Using PBEsol in Quantum ESPRESSO, we calculate the effective hole mass of 14 crystals that contain selenium one after another until one reaches 0.58 mₑ within 0.02 mₑ.

The table below lists the band gap of each candidate from earlier calculations.

| candidate | band gap (eV) |
|---|---|
| LiInSe2 (Pna2_1) | 1.6 |
| ZnCd4Te4Se (R3m) | 0.4 |
| Zn6Cd2SeS7 (Cm) | 1.4 |
| ZnPbSe2 (R3m) | 0.5 |
| Mg6Te5Se (Cm) | 2.2 |
| Cs2SeCl6 (Fm-3m) | 2.6 |
| Mg2ZnCdSe4 (Pm) | 1.3 |
| ZnCd3TeSe3 (P3m1) | 0.5 |
| Zn2Cd4Te5Se (Pmm2) | 0.6 |
| Ca3SeS2 (P-6m2) | 1.7 |
| Mg2Cd2Te3Se (Fmm2) | 1.3 |
| MgZn4Se5 (R3m) | 1.3 |
| Mg3Cd3SeS5 (P3m1) | 1.6 |
| GeSnSeS (Pmc2_1) | 0.6 |

The choice follows a trend from earlier results for crystals that contain selenium: those with a larger band gap mostly show a larger effective hole mass. For ZnCd4Te4Se, the first candidate, we obtain an effective hole mass of 0.13 mₑ. Being below the target, this points to a crystal with a larger band gap, and GeSnSeS, at 0.6 eV, yields 0.31 mₑ. Since the result is too low, the next candidate has a larger band gap. For Mg2ZnCdSe4 (1.3 eV), we obtain 0.29 mₑ. The calculation for Mg2ZnCdSe4 runs against the rule of thumb and moves away from the target, so factors besides band gap play a role. We continue. Since the result is too low, the next candidate has a larger band gap. For Ca3SeS2 (1.7 eV), we obtain 0.67 mₑ. To bring the value down, we select LiInSe2, whose band gap of 1.6 eV is smaller, and obtain 0.59 mₑ. With this result, the search finds the crystal that matches the target of 0.58 mₑ.